The bulk modulus across crystals of space group Pm-3m: finding a match

Here the question is which crystal among 9 crystals of space group Pm-3m reaches a bulk modulus of 79 GPa, within 4 GPa. We calculate the bulk modulus candidate by candidate with AM05 in VASP.

The following table shows the volume per atom for each candidate, as obtained in earlier calculations.

| candidate | volume per atom (Å³) |
|---|---|
| La3SnO | 24.88 |
| As | 19.44 |
| Ti4C3N | 9.70 |
| LaB6 | 10.06 |
| Bi | 33.64 |
| Se | 21.64 |
| BaB6 | 10.92 |
| CaB6 | 10.08 |
| S | 16.32 |

The choice of candidates is guided by earlier results for crystals of space group Pm-3m, in which a larger volume per atom mostly comes with a lower bulk modulus. Our first choice is Ti4C3N. Its bulk modulus is 276 GPa. Too high. A crystal with a larger volume per atom should bring us closer, so we try Bi with 33.64 Å³, which gives 51 GPa. The result lies below the target. Following the rule of thumb, we pick a crystal whose volume per atom is smaller, namely La3SnO (24.88 Å³), and obtain 76 GPa. The search among the crystals is complete, since this one meets the target of 79 GPa.